This entry records a search among 12 crystals of space group Amm2 for an effective electron mass of 0.301 mₑ, within 0.020 mₑ. I run PBE in Quantum ESPRESSO 7.5 for one candidate at a time.

For reference, here is the band gap of every candidate from earlier calculations.

```
candidate     band gap (eV)
Al4As3P                 1.3
Li8SiGeO8               4.5
Ba2ZrTiO6               2.8
RbLiTa2O6               2.6
Cs2Pb2Br3Cl3            2.0
Ba2CaZrHf2O9            3.5
Ga4As3P                 0.4
Al4AsP3                 1.3
Li5PS4Cl2               2.7
KLiTa2O6                2.5
Cs2Sn2Br3Cl3            1.1
NaLiTa2O6               2.6
```

The choice is guided by earlier results for crystals of space group Amm2, where a larger band gap has mostly come with a larger effective electron mass.

The first run, on Cs2Sn2Br3Cl3, gives 0.202 mₑ. The result is too low. Next is Al4As3P, whose band gap is larger at 1.3 eV, and it gives 0.310 mₑ. This is the crystal I was looking for.